### Reaching a set volume per atom in Ba2SrTi3O9 (Amm2) by varying the biaxial strain in the (001) plane

Goal: find the biaxial strain in the (001) plane at which Ba2SrTi3O9 (Amm2) has a volume per atom of 12.239 Å³ (±0.030 Å³). All runs used PBEsol in VASP. Runs are only available at -1.6, -0.8, 0, +0.8 and +1.6 %.

I started at 0 % and got 12.386 Å³. So far the result is too high. Because stretching a crystal usually gives it more volume, the setting moves to -0.8 %, which gives 12.248 Å³. This is within the tolerance, and the search is done.